## Screening crystals that contain hafnium for a target density

The task is to find, among 12 crystals that contain hafnium, one with a density of 11.9 g/cm³, within 0.3 g/cm³. Candidates are calculated one after another with rSCAN in VASP.

The mean atomic mass of each candidate is already known and is listed below.

```
candidate,mean atomic mass (u)
Hf3Ti2Nb2C7 (Imm2),64.36
HfRh3 (Cu3Au type),121.81
HfNbN2 (P-6m2),74.85
HfTaN2 (P-6m2),96.86
BaSrHf2O6 (Amm2),67.79
HfTiPb2O6 (P4mm),73.68
Zr2Hf2VN5 (R-3m),66.04
Hf2W3N5 (I4/mmm),97.85
HfVN2 (P-6m2),64.36
Hf2W3N5 (P-6m2),97.85
HfRuN2 (P-6m2),76.89
Hf3Si5C8 (P-4),48.25
```

For crystals that contain hafnium, earlier results suggest that the density is mostly higher where the mean atomic mass is higher. We use this as a guide.

Starting with HfVN2, we obtain 10.7 g/cm³. Because the last result is too low, the next choice is HfNbN2, a crystal with a higher mean atomic mass (74.85 u). It gives 11.3 g/cm³. We next take HfRuN2, whose mean atomic mass of 76.89 u is closest to the linear estimate of 85.34 u from the last two results. It gives 11.8 g/cm³. The result is within the tolerance, so this is the crystal we were looking for.